# How the thickness of a film with (100) faces is chosen to give VO2 (rutile) a wanted mean nearest-neighbour distance

In this example, the thickness of a film with (100) faces is sought at which the mean nearest-neighbour distance of VO2 (rutile) reaches 1.8434 Å, within 0.0030 Å. The question is answered by calculations with PBEsol in VASP. For this question, the settings at which runs can be carried out are 4.5, 6.8, 9.1 and 11.3 Å, and no others.

At 4.5 Å, the first run gives 1.7897 Å. The search was started at an extreme setting, and the result came out too low. Only one direction is left open. With 9.1 Å, the next run yields 1.8293 Å.

The last step went in the right direction but not far enough. The next run is therefore made further on, at 11.3 Å, and gives 1.8437 Å. This is within the tolerance, so the search is complete.